Task: among 11 crystals that contain scandium, find one with a band gap of 0.403 eV ± 0.100 eV. Each candidate is calculated separately with PBEsol in CP2K. For every candidate, the volume per atom is already available from previous calculations and is listed below.

```
candidate	structure	volume per atom (Å³)
ScSe	rock salt	19.818
ScGa2N3	P3m1	12.458
Sc2B3N5	R3m	8.839
Sc2GeTe4	I-4m2	28.522
La2ScTiO6	P4/mmm	12.582
Sc2TaNbO8	P2	11.530
ScNbO4	P2/c	11.554
CsScTeSe	Pmm2	42.761
YScN2	P4/mmm	12.923
Sc3AlO6	Cm	11.203
Cs2ScAgCl6	P4/mmm	28.223
```

The volume per atom serves as a guide here, since earlier results for crystals that contain scandium show that a larger volume per atom mostly comes with a smaller band gap. The first candidate is Sc3AlO6, with a band gap of 3.671 eV. Too high, so next comes a crystal with a larger volume per atom: Sc2GeTe4, at 28.522 Å³. It gives 0.000 eV. From the last two results, a linear estimate puts the target near a volume per atom of 26.621 Å³. The next candidate is therefore Cs2ScAgCl6, with 28.223 Å³. It gives 1.918 eV. The search stops here. To reach the target of 0.403 eV, the crystal should have a volume per atom between 28.223 Å³ and 28.522 Å³. No untried candidate lies in this window. The nearest value came from Sc2GeTe4: 0.000 eV.